**Adjusting the minimum direct gap of AlGa2In3P6 (Pm) by varying the shear strain between [010] and [100]**

The task is to find the shear strain between [010] and [100] at which AlGa2In3P6 (Pm) has a minimum direct gap of 1.00 eV, allowing a deviation of 0.02 eV. To do so, we perform calculations with PBEsol in Quantum ESPRESSO 7.5. It should be kept in mind that runs are possible at 0, +2.25, +4.5 and +6.75 % and at no other settings.

Our starting point is +6.75 %, which gives 0.86 eV. With the first run at an end of the range and its result too low, the remaining candidates lie on one side. +2.25 % is run next and gives 1.06 eV. A straight line through the last two results reaches the target at about +3.6 %. The nearest available setting is +4.5 %, which gives 0.97 eV. At this stage we have tried the neighbouring settings +2.25 % and +4.5 %. The target of 1.00 eV lies between their results, but neither falls within the tolerance, so the search stops here. The nearest result belongs to +4.5 % and equals 0.97 eV. A linear estimate places the target at roughly +3.8 %.